### Matching a set density within crystals of space group P4/mbm

To find which of 12 crystals of space group P4/mbm reaches a density of 1.48 g/cm³ within 0.20 g/cm³, the density is calculated for one candidate after another with PET-MAD-S 1.6 in UPET. The table below lists the mean atomic mass already known for each candidate.

```
candidate  mean atomic mass (u)
WTeO6                        51
Na3SiH7                       9
Sc2Ni2Sn                     65
CsSnI3                      126
Rb3SiH7                      27
K3SiH7                       14
Li2Sn5                       87
LuB4                         44
RbAlF4                       31
PbSeS                       106
LiSc2Ga2                     47
TiTa2Si2                     93
```

The choice follows a trend seen in earlier results for crystals of space group P4/mbm: where the mean atomic mass is higher, the density is mostly higher. For Li2Sn5, the first candidate, the density comes out as 6.13 g/cm³. The result exceeds the target. Next is a crystal with a lower mean atomic mass, K3SiH7 (14 u), which gives 1.66 g/cm³. This crystal meets the criterion, so no further candidates are checked.